GeO2 (I4_1/amd): determination of the thickness of a film with (001) faces required for a specified mean nearest-neighbour distance

We require the thickness of a film with (001) faces that brings the mean nearest-neighbour distance of GeO2 (I4_1/amd) to 1.911 Å (tolerance 0.001 Å). Runs were made with GPAW 26.7.0 at the PBEsol level. The settings that can be calculated are 4.6, 6.8, 9.1 and 11.4 Å. Values in between cannot be run.

The initial run was made at 11.4 Å and gave 1.890 Å. The initial run was made at a limit of the range, and its value is below the target. With only one side left to explore, the next run is 9.1 Å. The result is 1.892 Å.

That was in the right direction but short of the target. Going further, to 4.6 Å, gives 1.911 Å. That lies within tolerance, and no further runs are needed.

For reference, all runs are tabulated below in chronological order.

```
thickness (Å)  mean nearest-neighbour distance (Å)
11.4                                         1.890
9.1                                          1.892
4.6                                          1.911
```